# Determination of the pressure at which TaB2 (P6/mmm) attains a target elastic constant C11

For TaB2 (P6/mmm), the pressure giving an elastic constant C11 of 672.6 GPa, with a tolerance of 3.0 GPa, was searched for. The calculations were carried out at the PBEsol level using VASP 6.6.1. No runs can be carried out except at 0, 3, 6 and 9 GPa.

Initially, 0 GPa was used, and 635.1 GPa was obtained. A value below the target was obtained in the first run, which used a setting at one end of the range. The search is therefore continued on the one remaining side, with 6 GPa. The result is 673.8 GPa.

The target of 672.6 GPa is thus met within the tolerance, and the search is ended after two runs. An exact value of 672.6 GPa would, by interpolation between the runs, correspond to about 5.81 GPa.